Let us find the strain along [110] under uniaxial stress at which Cu2ZnSnSe4 (I-4) reaches a uniaxial stress of 0.643 GPa, to within 0.100 GPa. We try settings one at a time, calculating each with UPET 0.3.1 at the PET-OMAD-S level. The available settings are limited to -2, -1, +1 and +2 %.

Our first try is at -1 %, and it comes out at -0.693 GPa. The value so far is too low. Since more stretching needs more tensile stress, the next setting should be +2 %. It gives 1.266 GPa. A linear estimate from the last two runs puts the target at roughly +1.0 %. The nearest setting we can use is +1 %, which gives 0.643 GPa. This meets the target of 0.643 GPa within the tolerance, which took three runs in all.

The runs described above are summarised below, from first to last.

| strain (%) | uniaxial stress (GPa) |
|---|---|
| -1 | -0.693 |
| 2 | 1.266 |
| 1 | 0.643 |